The target was a Drude plasma energy of 4.882 eV, within 0.002 eV, for YGa2 (P6/mmm), to be reached by choosing the biaxial strain in the (0001) plane. The calculations were done with r2SCAN in the unnamed code. Relaxed structures were taken from prior PBEsol calculations. Runs were possible only at 0, +1.2, +2.4 and +3.6 %.

The starting point was 0 %, where the value came out as 4.878 eV.

Starting from an extreme setting gave a value that was too low. With every remaining setting on one side, +2.4 % was tried next, and the result was 5.045 eV.

Since the results at 0 % and +2.4 % were on either side of the target, +1.2 % was tried next and gave 4.883 eV.

This met the target within the tolerance. In all, three runs were made.

By interpolation between the runs, the value would be exactly 4.882 eV at about +0.96 %.